## Picking a candidate from crystals of three elements by formation energy

Which of these 13 crystals of three elements has a formation energy of -1.96 eV/atom, to within 0.08 eV/atom? We find out by calculating candidates one after another with MACE-MPA-0 in MACE 0.3.16. The mean nearest-neighbour distance for each candidate is already known from earlier calculations:

```
candidate,structure,mean nearest-neighbour distance (Å)
NaNbO3,Cmcm,2.108
HfMo3N4,C2/m,2.198
CeAuSb2,P4/nmm,3.049
Lu2Sc3N5,Immm,2.285
Mg3Zn2S5,C2/m,2.570
LiIn2Sn,Heusler,3.216
ScAlN2,Fd-3m,2.129
CdSiO3,Cm,1.816
CaTaFe4,F-43m,2.625
Pd4Si3Ge,R3,2.549
Si8GeSn3,P31m,2.440
MnAl2Ag,P4/mmm,2.637
Fe2NiCu,P3m1,2.530
```

The choice is guided by earlier results for crystals of three elements, where a larger mean nearest-neighbour distance usually came with a higher formation energy.

We start with CaTaFe4. Its formation energy is 0.14 eV/atom.

That is too high, so we move to a crystal with a smaller mean nearest-neighbour distance: CdSiO3, at 1.816 Å. It gives -1.96 eV/atom.

The search is done, since this crystal is the match. Total: two runs.